# Screening crystals of space group P4mm by Fermi velocity

Using rev-vdW-DF2 in VASP, the Fermi velocity was calculated for one candidate at a time, to find which of 12 crystals of space group P4mm reaches 5.14 ×10⁵ m/s, within 0.10 ×10⁵ m/s.

For reference, here is the mean nearest-neighbour distance of every candidate, taken from previous calculations.

| candidate | mean nearest-neighbour distance (Å) |
|---|---|
| Co2SeS | 2.20 |
| Ni2AsCl | 2.36 |
| ZnSnSe2 | 2.64 |
| ZnSnTe2 | 2.84 |
| Sn2TeSe | 3.06 |
| TiTaRhRu | 2.65 |
| ZnSnS2 | 2.51 |
| Cr2SeS | 2.33 |
| CoRuSiGe | 2.38 |
| Cu2AsCl | 2.46 |
| CdSnTe2 | 2.97 |
| CoPtSiGe | 2.38 |

Earlier data on crystals of space group P4mm point the way here. Those with a larger mean nearest-neighbour distance mostly show a higher Fermi velocity. A first calculation for TiTaRhRu yields a Fermi velocity of 3.66 ×10⁵ m/s. The result lies below the target. We therefore moved to a larger mean nearest-neighbour distance and tried CdSnTe2 (2.97 Å), which gives 4.61 ×10⁵ m/s. Since the value is too low, the next candidate should have a larger mean nearest-neighbour distance. That is Sn2TeSe, at 3.06 Å, and it yields 6.07 ×10⁵ m/s. After three runs, the search stops without a match. Going by the results so far and the rule that guided the search, the crystal we want should have a mean nearest-neighbour distance between 2.97 Å and 3.06 Å, but none of the candidates not yet computed falls in that range. The closest result came from CdSnTe2, at 4.61 ×10⁵ m/s.